# A target formation energy among crystals that contain lithium

Our search covers 11 crystals that contain lithium. The target is a formation energy of −1.8423 eV/atom with a tolerance of 0.0900 eV/atom. Each step is one calculation with PBEsol in Quantum ESPRESSO. The mean nearest-neighbour distance of each candidate has been calculated before. These results are collected below.

<table>
<tr><th>candidate</th><th>structure</th><th>mean nearest-neighbour distance (Å)</th></tr>
<tr><td>LiInO2</td><td>I4_1/amd</td><td>2.168</td></tr>
<tr><td>Li8VO6</td><td>R-3</td><td>1.908</td></tr>
<tr><td>Li2FeO2</td><td>P-3m1</td><td>1.935</td></tr>
<tr><td>Li2PbBiP</td><td>P4mm</td><td>2.658</td></tr>
<tr><td>LiPbF3</td><td>cubic perovskite</td><td>2.086</td></tr>
<tr><td>Li2ZnCdF6</td><td>R3</td><td>1.971</td></tr>
<tr><td>Li4Au2SiSn</td><td>R3m</td><td>2.592</td></tr>
<tr><td>LiAu2F4</td><td>spinel</td><td>2.017</td></tr>
<tr><td>Li2HgGeO4</td><td>C222_1</td><td>1.870</td></tr>
<tr><td>LiZn3</td><td>P6_3/mmc</td><td>2.650</td></tr>
<tr><td>LiCuBrCl</td><td>Pm</td><td>2.338</td></tr>
</table>

A trend from earlier results guides the choice. Among crystals that contain lithium, those whose mean nearest-neighbour distance is larger mostly have a formation energy that is higher.

1. We begin with Li2ZnCdF6. Its formation energy comes out as −2.5027 eV/atom.
2. The value is below the target. We therefore choose LiPbF3, which has a larger mean nearest-neighbour distance of 2.086 Å, and obtain −2.5603 eV/atom.
3. This is a setback. LiPbF3 lands further from the target, contrary to the rule of thumb, which shows that the mean nearest-neighbour distance is not the only factor. We keep searching. We are below the target, so the next crystal should have a larger mean nearest-neighbour distance. LiCuBrCl fits, with 2.338 Å, and gives −1.0601 eV/atom.
4. The last two results define a straight line. It reaches the target at a mean nearest-neighbour distance of roughly 2.207 Å, so we take LiInO2, with 2.168 Å. The result is −1.8090 eV/atom.

That value is near enough to the target, and we stop here with this crystal.